# Finding a suitable minimum direct gap among crystals that contain germanium

One by one, 10 crystals that contain germanium are calculated with r2SCAN in VASP 6.6.1, with the goal of finding a minimum direct gap of 4.10 eV within 0.10 eV. Before these calculations, the crystal structures had been relaxed with PBE. Each candidate's mean atomic mass, known beforehand, appears in the table below.

| candidate | mean atomic mass (u) |
|---|---|
| Si3Ge (C2/m) | 39.2 |
| Si2GeN4 (P2_1/m) | 26.4 |
| MgZn2GeO4 (P3m1) | 36.5 |
| HfGeO4 (P-42_1m) | 52.5 |
| Sc2GeSnO6 (R3) | 37.7 |
| Si4Ge (R3m) | 37.0 |
| Ge3Sn3N8 (P-6) | 49.0 |
| SiGe7 (Amm2) | 67.1 |
| Ge2SnTe3 (Cm) | 107.8 |
| SiGeSn2O8 (C2/m) | 38.8 |

Within crystals that contain germanium, earlier results link a higher mean atomic mass to a smaller minimum direct gap in most cases, which offers a guide for the search. The search starts with Sc2GeSnO6, whose minimum direct gap is found to be 2.52 eV. Being below the target, this result leads us to Si2GeN4, which has a lower mean atomic mass of 26.4 u. The calculation returns 4.06 eV. That crystal meets the target within the tolerance, so the search concludes here, having taken two runs.